This section determines the pressure at which the change in volume per atom of Ca2GeSnF8 (P4mm) reaches -6.1 %, within 0.3 %, using rVV10 calculations in Quantum ESPRESSO 7.5. Calculations are available only at the settings 1, 2, 3 and 4 GPa.

At 2 GPa, the initial run gives -4.6 %.

The value is above the target, but one result cannot show how the setting should change. A second run at 3 GPa gives -6.3 %.

This is within the tolerance, and the search ends after two runs.